## Finding a crystal with a given volume per atom among crystals that contain tungsten

Among 11 crystals that contain tungsten, which one has a volume per atom of 25.9 Å³, within 0.2 Å³? Calculations with r2SCAN+D3(BJ) in VASP check one candidate at a time. The candidates and their known mean atomic mass are listed here.

<table>
<tr><th>candidate</th><th>mean atomic mass (u)</th></tr>
<tr><td>NbWS4 (Cm)</td><td>67</td></tr>
<tr><td>WSeS (Cm)</td><td>98</td></tr>
<tr><td>TaNbW2S8 (Cm)</td><td>75</td></tr>
<tr><td>WMoTe4 (P2_1/m)</td><td>132</td></tr>
<tr><td>Re2WS6 (P-6m2)</td><td>83</td></tr>
<tr><td>WAs2 (I4/mmm)</td><td>111</td></tr>
<tr><td>TaWSe3S (Pm)</td><td>106</td></tr>
<tr><td>W2Mo2Te5S3 (Pm)</td><td>108</td></tr>
<tr><td>NbW2MoTe3S5 (Pm)</td><td>92</td></tr>
<tr><td>W4TeSe7 (Pm)</td><td>118</td></tr>
<tr><td>ReWTe2S2 (Pmn2_1)</td><td>115</td></tr>
</table>

Earlier results for crystals that contain tungsten show that a higher mean atomic mass mostly goes with a larger volume per atom. We use this to choose. The calculation for TaNbW2S8 comes first. It gives a volume per atom of 18.7 Å³. Below the target. The next candidate, WMoTe4, has a higher mean atomic mass of 132 u. It gives 25.9 Å³. This crystal matches the target. The search ends.